## Finding the biaxial strain in the (111) plane at which BaS (rock salt) reaches a target density

At what biaxial strain in the (111) plane is the density of BaS (rock salt) equal to 4.143 g/cm³, within 0.007 g/cm³? We answer with PET-OMat-S runs in UPET. We may compute the crystal at -1.5, -0.75, 0, +0.75 and +1.5 % and at no other setting.

A first run at 0 % yields 4.178 g/cm³. So far the result is too high, and stretching a crystal usually lowers its density. This points to +1.5 %, which gives 4.111 g/cm³.

A linear estimate gives about +0.78 %. The nearest setting that can be run is +0.75 %. It gives 4.144 g/cm³. This lies within the tolerance, so the search ends after three runs.